The aim is to find the pressure at which YAlO3 (R32) has a change in volume per atom of −4.0 %, to within 0.1 %. Runs are made with r2SCAN in the unnamed plane-wave code. The available settings are 2, 4, 6 and 8 GPa. Runs at other values are not possible.

Run 1 is at 6 GPa. It gives −3.0 %. This is too high, and one run does not show which way to go, so a second run is made at 8 GPa. It gives −4.0 %. The result falls within the tolerance. No further runs are needed.